The question here is which of 11 crystals that contain bromine has a maximum zone-centre phonon frequency without LO shift of 156 cm⁻¹, within 20 cm⁻¹, where the maximum zone-centre phonon frequency without LO shift is calculated with PBEsol in the unnamed code one candidate at a time.

From previous calculations we already know the volume per atom of each candidate. These values are listed here.

| candidate | volume per atom (Å³) |
|---|---|
| Cs4Br3Cl (Im-3m) | 37.139 |
| PdPtBr4 (Pc) | 26.858 |
| Li5BrCl4 (I4/mmm) | 17.011 |
| La5Pb3Br (P6_3/mcm) | 30.959 |
| RbSn2AsBr2 (P-6m2) | 31.119 |
| Rb4Br3Cl (Im-3m) | 32.759 |
| Ca5Br8Cl2 (P4/n) | 26.514 |
| Cd3Br2Cl2F2 (Fmmm) | 28.057 |
| K2OsBr6 (Fm-3m) | 29.533 |
| Cs2PtBr3F3 (Fmm2) | 28.396 |
| K4Br3Cl (Im-3m) | 29.420 |

Since earlier results for crystals that contain bromine show that those with a larger volume per atom mostly have a lower maximum zone-centre phonon frequency without LO shift, we let the volume per atom guide which candidate comes next.

For K2OsBr6, the first candidate, the calculation yields 226 cm⁻¹. That is too high, so a crystal with a larger volume per atom is next: RbSn2AsBr2, whose volume per atom is 31.119 Å³. It gives 160 cm⁻¹. With this result the search is complete, as this crystal is the one we set out to find.